### Locating a wanted density among crystals of the Cu3Au type

Among 10 crystals of the Cu3Au type, one with a density of 10.4 g/cm³ within 0.2 g/cm³ is the goal. We compute the density candidate by candidate with r2SCAN in VASP 6.6.1.

The table below lists the mean atomic mass of each candidate, which is already known.

| candidate | mean atomic mass (u) |
|---|---|
| YPb3 | 178 |
| Mo3Si | 79 |
| CaPb3 | 165 |
| InP3 | 52 |
| Nb3Ag | 97 |
| Cd3C | 87 |
| Sc3Al | 40 |
| ZrH3 | 24 |
| As3S | 64 |
| CuAu3 | 164 |

Earlier results for crystals of the Cu3Au type show that those with a higher mean atomic mass mostly have a higher density, and this guides the choice of the next candidate.

First in line is Nb3Ag, with a calculated density of 9.0 g/cm³. Since the value is too low, the search moves to CaPb3, whose mean atomic mass is higher at 165 u. Its result is 9.2 g/cm³. The result falls short of the target. We turn to a crystal with a higher mean atomic mass, YPb3 with 178 u, and obtain 10.3 g/cm³. With 10.3 g/cm³, YPb3 meets the target after three runs.